Using HSE06+D3 in VASP, we search for the strain along [1-100] under uniaxial stress that gives GaSe (P6_3/mmc) a uniaxial stress of 0.385 GPa, within 0.100 GPa. At settings other than -1.5, -0.75, +0.75 and +1.5 %, no runs could be done.

The first run, at -0.75 %, gives -0.758 GPa.

Up to this point the value was too low. It is known that more stretching needs more tensile stress, so the search moved to +0.75 % and obtained 0.371 GPa.

The difference from the target is within the tolerance, and the search was complete after two runs.